### Selection of a crystal with a given elastic constant C12 from a set of crystals of space group P-43m

Which of 13 crystals of space group P-43m has an elastic constant C12 of 48.85 GPa, to within 3.00 GPa, is determined by calculating one candidate after another with PET-OMat-S in UPET 0.3.1. Values of mean nearest-neighbour distance from earlier calculations are given below for all candidates.

| candidate | mean nearest-neighbour distance (Å) |
|---|---|
| Si5C3 | 1.998 |
| GaIn3As4 | 2.583 |
| NaAg3Cl4 | 2.630 |
| Na3SrYSe4 | 2.855 |
| Na3CaYTe4 | 3.034 |
| Al4As3P | 2.435 |
| ZnHg3Se4 | 2.584 |
| Rb4MoSe4 | 2.906 |
| Si3Ge5 | 2.436 |
| Si7Sn | 2.411 |
| Mg4MnN4 | 2.075 |
| Co4OsN4 | 1.942 |
| Mn4SnN4 | 1.968 |

The choice of the next candidate was guided by earlier results for crystals of space group P-43m, according to which the elastic constant C12 mostly falls as the mean nearest-neighbour distance rises.

The search is started with Rb4MoSe4, which gives 7.22 GPa. With the result below the target, GaIn3As4 is selected next for its smaller mean nearest-neighbour distance of 2.583 Å. This yields 38.92 GPa. The straight line through the latest two results reaches the target near a mean nearest-neighbour distance of 2.482 Å. Si3Ge5, whose mean nearest-neighbour distance of 2.436 Å is the closest of the remaining candidates, is calculated next and gives 43.85 GPa. A linear estimate from the two most recent results points to a mean nearest-neighbour distance of about 2.287 Å. The nearest remaining candidate is Si7Sn, with 2.411 Å, for which 53.11 GPa is obtained. This result is too high, so a crystal with a larger mean nearest-neighbour distance is taken next: Al4As3P, with a mean nearest-neighbour distance of 2.435 Å. It gives 51.86 GPa. The search for a crystal with 48.85 GPa was ended after five runs. The results indicate that such a crystal should have a mean nearest-neighbour distance between 2.435 Å and 2.436 Å, yet the untried candidates all lie outside this range. The closest result is that of Al4As3P, 51.86 GPa.